Biaxial strain in the (100) plane needed for a chosen minimum direct gap in GaCd2CuS4 (I-42m)

I look for the biaxial strain in the (100) plane that gives GaCd2CuS4 (I-42m) a minimum direct gap of 1.761 eV, within 0.004 eV. Method: HSE06, run in the unnamed code. The structures were relaxed beforehand with PBE. I can only run the calculation at -3.6, -2.4, -1.2 and 0 %.

Starting point -1.2 %. Result: 1.790 eV.
The value is too high, and one run gives no direction. Second run at -2.4 %: 1.821 eV.
A linear estimate gives about -0.1 %. I take 0 %, the nearest setting, and get 1.760 eV.
That is within the tolerance, so I stop here.